The task is to find the strain along [110] under uniaxial stress that brings the band gap of NaLaTi2O6 (P4/mmm) to 2.077 eV within 0.004 eV. To this end, calculations were performed with revTPSS in VASP. Before the present calculations, r2SCAN had been used to relax the crystal structures. It should be noted that results can be obtained only at -1.6, -0.8, 0, +0.8 and +1.6 %.

The initial run was made at -0.8 % and produced 2.090 eV.

To determine the direction of change, given that the value is too high, a second run was made at 0 %. It produced 2.079 eV. This lies within the tolerance of the target, and the search is concluded after two runs.